At which share of Ru replaced by Cu does the mean nearest-neighbour distance of ScRu (CsCl type) come to 2.7800 Å, within a tolerance of 0.0020 Å? Calculations with PET-OMAD-S, carried out in UPET, are used to answer this. Runs were possible at 0, 25, 50, 75 and 100 % only, and the discussion below is confined to these settings.

A first run is made at 0 %, yielding 2.7402 Å.

An extreme setting was chosen for the first run, and the result falls short of the target. Consequently the search is confined to one side of the range. The next run, at 25 %, returns 2.7477 Å.

Proceeding in the same direction, as the last step was insufficient, the next run at 75 % yields 2.7675 Å.

The value moved towards the target but did not reach it. A calculation further along, at 100 %, gives 2.7795 Å.

As this value is within the tolerance of the target, the search is concluded, having required four runs in total.

The table that follows records each run in turn, from the first to the last.

\begin{tabular}{lr}
\hline
share replaced (\%) & mean nearest-neighbour distance (Å) \\
\hline
0 & 2.7402 \\
25 & 2.7477 \\
75 & 2.7675 \\
100 & 2.7795 \\
\hline
\end{tabular}